Which of 11 crystals of three elements has an effective electron mass of 0.56 mₑ, within 0.02 mₑ? To find out, the effective electron mass is calculated with PBE in ABINIT for one candidate at a time. For the structures themselves, a prior relaxation with PBEsol was used.

For every candidate the band gap is already known from earlier calculations. The table below collects these values.

```
candidate  structure  band gap (eV)
B4P3N             Cm          0.381
CaZrO3          P4mm          3.486
SiCO4          F-43m          5.853
MgCdTe2          R3m          1.385
Y3AlO6            R3          4.707
Al4AsP3        P-43m          1.289
B3P2N           Imm2          0.667
AlInO3            R3          2.443
Al2SbAs        P-4m2          0.708
Ca6SnO8        Fm-3m          3.348
BPO4             I-4          7.468
```

Among crystals of three elements, a larger band gap has mostly gone together with a larger effective electron mass in earlier results, and the search makes use of this.

The search starts with B3P2N. Its effective electron mass is 0.38 mₑ.

This is too low, so a crystal with a larger band gap comes next: AlInO3, with 2.443 eV. It gives 0.28 mₑ.

Here the rule of thumb fails, as the value for AlInO3 has moved away from the target. Other factors besides the band gap must play a part, and further candidates are needed. Since the value falls short of the target, the search moves to Y3AlO6, whose band gap of 4.707 eV is larger. Its result is 0.57 mₑ.

That matches the target of 0.56 mₑ within the tolerance, so this is the crystal that was looked for.